Aim: find which of 9 films with (100) faces that contain phosphorus has an ionisation energy of 5.576 eV, within 0.040 eV. The ionisation energy is calculated with PBEsol in VASP, one candidate at a time.

Table: mean nearest-neighbour distance for each candidate, from earlier calculations.

```
candidate        crystal structure    film  mean nearest-neighbour distance (Å)
Al2Ga2InP5(100)              I-4m2   5.9 Å                                 2.37
GaIn2AsP2(100)                Imm2   8.2 Å                                 2.45
Ga2In3P5(100)                   C2  13.5 Å                                 2.42
Al2Ga3Sb4P(100)               Imm2   8.5 Å                                 2.56
Ga3In2As4P(100)              I-4m2   8.2 Å                                 2.47
Al4InAs2P3(100)               Imm2   6.0 Å                                 2.40
Al3Sb2P(100)                  Imm2  10.5 Å                                 2.45
NbPO5(100)                  P4/nmm  12.9 Å                                 1.61
Ga5SbAs2P2(100)              I-4m2   8.0 Å                                 2.41
```

For films with (100) faces that contain phosphorus, earlier results link mean nearest-neighbour distance and ionisation energy. A larger mean nearest-neighbour distance mostly comes with a lower ionisation energy. The choice below follows this.

1. The first candidate, NbPO5(100), gives 7.825 eV.
2. The last result is too high, so the search moves to a larger mean nearest-neighbour distance. GaIn2AsP2(100) (2.45 Å) gives 5.096 eV.
3. A straight line through the last two results puts the target at a mean nearest-neighbour distance of about 2.30 Å. Closest among those left is Al2Ga2InP5(100) (2.37 Å), which gives 5.272 eV.

Result: no match found. The target was 5.576 eV. The search rule and the completed runs place the expected mean nearest-neighbour distance between 1.61 Å and 2.37 Å. None of the remaining candidates falls in that interval. Closest value: 5.272 eV, for Al2Ga2InP5(100).